Target: formation energy of -1.206 eV/atom, tolerance 0.050 eV/atom, among 9 crystals of space group P2/m. Formation energy is computed per candidate, using PBEsol in Quantum ESPRESSO 7.5. Known mean atomic mass for each candidate:

```
candidate	mean atomic mass (u)
TiCrN2	32.0
VPtTe4	126.1
TaNbRu2	119.0
MnCoNi2	57.8
AgAuPt2	173.8
AlInCu2O4	41.6
ZrNbTe2Se2	99.5
YScGaInN4	46.8
Cu7AgO4	51.4
```

The choice follows a trend seen before in crystals of space group P2/m. A higher mean atomic mass there mostly means a higher formation energy.

1. AlInCu2O4 is run first and gives -1.592 eV/atom.
2. The result is below target, so MnCoNi2, with a higher mean atomic mass of 57.8 u, is next. It gives 0.044 eV/atom.
3. The last two points, joined by a straight line, reach the target at mean atomic mass ≈ 45.4 u. Next YScGaInN4 (46.8 u): -0.903 eV/atom.

After three runs, the search stops here. The trend in the results and the search rule place the wanted mean atomic mass between 41.6 u and 46.8 u, and no untried crystal has a value there. The nearest was YScGaInN4's, at -0.903 eV/atom.